## Locating a required net spin moment per atom among crystals that contain manganese

Calculations with WC in FLEUR are used to find which of 12 crystals that contain manganese has a net spin moment per atom of 1.634 μB to within 0.040 μB, treating one candidate at a time. Prior to these calculations, the structures had been relaxed with PBEsol. For each candidate, the density of states near the Fermi level has already been calculated. The values are as follows.

| candidate | DOS within 0.2 eV of the Fermi level (states/eV per atom) |
|---|---|
| MnFeSO (R3m) | 0.87 |
| MnFe2 (Fmmm) | 1.16 |
| MnFe3 (P4/mmm) | 1.02 |
| MnFePdPt (Pmm2) | 0.87 |
| Mn3Ge2Sn (P6/mmm) | 0.48 |
| Mn2ZnNi4Ge (C2/m) | 0.48 |
| MnNi2Sb (Heusler) | 0.55 |
| MnFeNiPt (P4mm) | 1.26 |
| MnCo (CsCl type) | 0.88 |
| MnFeCo3Pt3 (R-3m) | 1.02 |
| Mn6ZnGaC2 (P4/mmm) | 0.83 |
| MnPd2Ge (Heusler) | 0.50 |

In earlier results for crystals that contain manganese, the net spin moments per atom and densities of states near the Fermi level mostly rise together: a higher density of states near the Fermi level goes with a larger net spin moment per atom. The search draws on this.

The first candidate is MnFeNiPt, with a calculated net spin moment per atom of 1.895 μB. This is above the target, so a crystal with a lower density of states near the Fermi level is taken next. The choice is MnFe2, whose density of states near the Fermi level is 1.16 states/eV per atom, and it gives 1.619 μB. This crystal is therefore the one sought, and the search ends here.